Goal: find which of 16 crystals of space group Pmm2 comes to a Young's modulus of 62.70 GPa, within 3.00 GPa. I ran LDA in CP2K 2026.2, one candidate after another.

Earlier calculations already give the formation energy for all candidates. Here they are:

| candidate | formation energy (eV/atom) |
|---|---|
| AlGaSbAs | -0.261 |
| Zn4TeSe3 | -0.605 |
| ZnCdSeS | -0.683 |
| AlInAsP | -0.375 |
| GaSb3As3P | 0.016 |
| GaInSbAs | -0.158 |
| Cd4Te2SeS | -0.459 |
| SiGe2Sn | 0.082 |
| Si4Ge6SnPb | 0.081 |
| AlGa7Sb8 | -0.153 |
| InCuSeS | -0.516 |
| Al2In2SbAsP2 | -0.297 |
| CdHgTeS | -0.328 |
| Al2GaInSb4 | -0.155 |
| SiGe2Pb | 0.197 |
| Si7Sn | 0.060 |

The choice follows a trend seen earlier among crystals of space group Pmm2, where a higher formation energy mostly goes with a higher Young's modulus.

For Si4Ge6SnPb, the first one I calculated, the Young's modulus is 122.73 GPa.

Above the target, so I went to a lower formation energy. InCuSeS (-0.516 eV/atom) gives 69.47 GPa.

Linear estimate: formation energy of about -0.592 eV/atom. Nearest candidate left: Zn4TeSe3 (-0.605 eV/atom), result 77.79 GPa.

Zn4TeSe3 broke the rule of thumb, moving away from the target, so formation energy is only a rough guide. The search continued. To bring the value down I chose ZnCdSeS, with a lower formation energy (-0.683 eV/atom). It gives 64.29 GPa.

That is close enough to 62.70 GPa, so the search ends with this crystal.